The goal is a volume per atom of 16.20 Å³, within 0.30 Å³. The candidates are 11 crystals of space group P-4m2 that contain fluorine. We compute them one by one using PBE in VASP 6.6.1. We do know the mean atomic mass of every candidate. The table lists it:

```json
[
  {"candidate": "Lu2SiNF2", "mean atomic mass (u)": 72},
  {"candidate": "Sc2NF3", "mean atomic mass (u)": 27},
  {"candidate": "CuGe2F4", "mean atomic mass (u)": 41},
  {"candidate": "SbAsF2", "mean atomic mass (u)": 59},
  {"candidate": "Y2F3", "mean atomic mass (u)": 47},
  {"candidate": "WCl2F4", "mean atomic mass (u)": 47},
  {"candidate": "Lu3F2", "mean atomic mass (u)": 113},
  {"candidate": "InH2F3", "mean atomic mass (u)": 29},
  {"candidate": "Zr3Si2F", "mean atomic mass (u)": 58},
  {"candidate": "Lu2YF3", "mean atomic mass (u)": 83},
  {"candidate": "La2Bi2S4OF", "mean atomic mass (u)": 86}
]
```

Earlier results for crystals of space group P-4m2 that contain fluorine show a trend. Those with a higher mean atomic mass mostly have a larger volume per atom. We use this to guide the choice.

We calculate Lu2YF3 first and get 20.27 Å³. The result is too high, so the next mean atomic mass should be lower. Zr3Si2F has 58 u. It gives 17.93 Å³. Draw a straight line through the last two results. It puts the target at a mean atomic mass of about 40 u. Of the crystals left, CuGe2F4 comes nearest, at 41 u. It gives 13.58 Å³. Below target. We go to Y2F3, with its higher mean atomic mass of 47 u, and get 16.27 Å³. This meets 16.20 Å³ within the tolerance. So the search has found its crystal.